For a set of 12 crystals that contain tungsten, a candidate with a volume per atom of 11.3 Å³, within 0.2 Å³, was sought. The calculations were performed with SIESTA and RPBE, one candidate at a time.

The table below summarizes the mean atomic mass of the candidates, which was known prior to the search.

| candidate | structure | mean atomic mass (u) |
|---|---|---|
| Ca2CrWO8 | I-4m2 | 37.0 |
| WMoSi4 | C2/m | 65.4 |
| Al3W | I4/mmm | 66.2 |
| HfWO4 | Pnc2 | 71.1 |
| V2WGe6 | C222 | 80.2 |
| TaRhW2 | P4/mmm | 162.9 |
| Ti2VW2N5 | I4mm | 58.4 |
| WMo3O8 | Cmmm | 50.0 |
| TiWSi | P-62m | 86.6 |
| WMoN2 | Pmm2 | 77.0 |
| TiCuRuW | P4mm | 99.1 |
| WMoO4 | Pnc2 | 57.3 |

Among crystals that contain tungsten, a higher mean atomic mass has been found in earlier results to go mostly with a larger volume per atom, and the selection was guided accordingly.

A value of 13.8 Å³ was obtained for the first candidate, WMoSi4.

Since the value exceeded the target, WMo3O8, with a lower mean atomic mass of 50.0 u, was calculated next, yielding 11.4 Å³.

This crystal matches the target of 11.3 Å³ within the tolerance and was accordingly taken as the result of the search.